# Finding the biaxial strain in the (001) plane at which Ag3Sb (Pmm2) reaches a given density

For Ag3Sb (Pmm2), the biaxial strain in the (001) plane was sought at which the density equalled 9.727 g/cm³ to within 0.005 g/cm³. The runs used PBEsol in VASP 6.6.1. Runs were possible only at the following settings: 0, +0.5, +1 and +1.5 %.

At +0.5 %, the first run gave 9.761 g/cm³. The run left the value too high. As stretching a crystal usually lowers its density, the setting was moved to +1.5 %, and the result was 9.696 g/cm³. From the last two runs, a linear estimate placed the target near +1.02 %. The nearest available setting, +1 %, gave 9.730 g/cm³. This met the tolerance, and no further runs were needed. In total, three runs were made.